## Matching a target density of states near the Fermi level within crystals of space group P4/mmm that contain rhenium

Among 10 crystals of space group P4/mmm that contain rhenium, one with a density of states near the Fermi level of 0.587 states/eV per atom is sought. The tolerance is 0.030 states/eV per atom. Calculations use PBE in CP2K and cover one candidate per run. The following table gives the mean nearest-neighbour distance of the candidates. These values come from earlier calculations.

```
candidate  mean nearest-neighbour distance (Å)
InRe6GeC2                                2.219
Re6GeSnC2                                2.222
Re6SiGeC2                                2.192
CdRe6GeC2                                2.215
CsGaRe2O6                                2.004
ReMoO6                                   1.878
ReWO6                                    1.880
CuRe                                     2.588
Re6GePbC2                                2.230
Re3W                                     2.701
```

For crystals of space group P4/mmm that contain rhenium, earlier results link the mean nearest-neighbour distance to the density of states near the Fermi level. A larger mean nearest-neighbour distance mostly means a higher density of states near the Fermi level. Candidates are chosen accordingly. Run 1: Re3W. Result: 0.905 states/eV per atom. The last result is too high. A crystal with a smaller mean nearest-neighbour distance is next. This is CuRe, with a mean nearest-neighbour distance of 2.588 Å. It gives 0.606 states/eV per atom. This crystal matches the target of 0.587 states/eV per atom. The search is complete after two runs.